This report follows a search among 11 crystals of four elements. The target is a minimum direct gap of 2.9 eV within 0.1 eV, and we calculate each candidate with r2SCAN in the unnamed plane-wave code. Earlier calculations provide the volume per atom of each candidate, listed below.

```
candidate	structure	volume per atom (Å³)
MgPb2SeS2	P-3m1	24.474
AlIn3AsP3	Cm	24.915
CaLi2SiO4	I-42m	10.212
LaYAl2O6	I-42m	10.516
InBiC3N6	R3c	15.797
SrZr2PbO6	Pmm2	14.499
HfSnPb2O6	Pmm2	14.008
AgHgAsO3	Cc	15.100
ZrHfTi2O8	Cmm2	11.536
Al2GaInN4	P-6m2	11.574
Ba2LiReO6	Fm-3m	13.398
```

Among crystals of four elements, a larger volume per atom mostly goes with a smaller minimum direct gap, according to earlier results. The search uses this to pick candidates.

Our first calculation, for AgHgAsO3, yields a minimum direct gap of 1.9 eV. To bring the value up, we take Al2GaInN4, a crystal with a smaller volume per atom of 11.574 Å³. The result is 2.1 eV. We are below the target and move to a smaller volume per atom: CaLi2SiO4, at 10.212 Å³, yields 6.7 eV. The linear estimate through the last two points is a volume per atom of 11.337 Å³. The nearest candidate still open is ZrHfTi2O8, with 11.536 Å³. The result is 2.8 eV. This is the crystal in question, and the search ends after four runs.